At which strain along [0001] under uniaxial stress does the volume per atom of La2ScAlO6 (R-3) come to 11.710 Å³, within 0.010 Å³? Calculations with PBEsol in VASP 6.6.1 answer this. At present, the runs are limited to -4.5, -3, -1.5 and 0 %.

At 0 %, the starting run gives 11.904 Å³. It is known that stretching a crystal usually gives it more volume. With the current value too high, the next setting is -1.5 %, and it gives 11.809 Å³. A linear estimate from the previous two runs gives about -3.1 %. Next comes -3 %, the nearest available setting, with 11.713 Å³. Since this lies within the tolerance of the target, no further runs are needed.